Aim: find the biaxial strain in the (0001) plane at which TiCrCN (R3m) has a volume per atom of 9.51 Å³, within 0.03 Å³, using PET-OMat-S in UPET 0.3.1. The only available settings are -2, -1, 0, +1 and +2 %.

The search starts at 0 %, which gives 9.40 Å³. The current result is too low. This points to +1 %, because stretching a crystal usually gives it more volume, and the run at +1 % gives 9.53 Å³. The result is within tolerance, which ends the search after two runs. Interpolation between the runs puts exactly 9.51 Å³ at about +0.85 %.